The question is at which strain along [111] under uniaxial stress the basal-plane lattice thermal conductivity at 300 K of SiC (zinc blende) reaches 443.4 W/(m K), within 6.0 W/(m K). We answer it with PET-OMAD-S+D3(BJ) calculations in UPET. Each run must use one of the settings -3, -1.5, +1.5 and +3 %. Other settings are not available.

The first run, at +1.5 %, gives 489.4 W/(m K). The value is above the target. A single run does not show the direction, so we try +3 % next and obtain 445.4 W/(m K). With this, the target of 443.4 W/(m K) is met within the tolerance, and the search stops.